The question is which biaxial strain in the (001) plane gives Ti6AlNi (Pm-3) a volume per atom of 15.992 Å³, allowing 0.020 Å³. It is settled by MEAM calculations in LAMMPS 22 Jul 2025. Of all possible settings, only -1, -0.5, 0, +0.5 and +1 % are covered by calculations.

The first run, at +0.5 %, gives 16.360 Å³. So far the result is too high, and stretching a crystal usually gives it more volume. The search therefore moves to 0 %, which gives 16.236 Å³. Drawing a straight line through the two latest results puts the target near −0.98 %. At −1 %, the nearest setting, the result is 15.994 Å³. With that, the result lies within the tolerance, and the search stops after three runs.